The aim here is to find the biaxial strain in the (001) plane at which MgHgS2 (P-4m2) has a density of 4.866 g/cm³, within 0.006 g/cm³. The calculations use PBE in VASP. We only have calculations at -2, -1, 0, +1 and +2 %, so those are the settings to choose from.

At 0 %, the first result is 4.820 g/cm³.

So far the result is too low. We know that stretching a crystal usually lowers its density, so the search moves to -2 %. That run gives 4.877 g/cm³.

The target lies between the results at -2 % and 0 %, so the next run is at -1 %, in between. It gives 4.846 g/cm³.

Between the neighbouring settings -2 % and -1 % the result passes the target of 4.866 g/cm³, but both miss it by more than the tolerance. So no setting fits. The closest one is -2 %, with 4.877 g/cm³, and a straight line between the two results crosses the target at about -1.6 %.